Our aim is a density of states near the Fermi level of 1.1 states/eV per atom for WSi2 (I4/mmm), within 0.1 states/eV per atom, by choosing the thickness of a film with (001) faces. We find the right setting through PBE calculations done with VASP 6.6.1. All structures had first been relaxed with PBEsol, and the calculations were then done on those structures. Calculations can be run only at the settings 3.9, 7.8, 11.7 and 15.6 Å.

We begin at 7.8 Å, which gives 0.6 states/eV per atom.
The value is below the target. With only one run we cannot yet tell the direction, so we try 3.9 Å next, which gives 1.1 states/eV per atom.
The result is within the tolerance of the target value, so no further runs are needed. In total the search took two runs.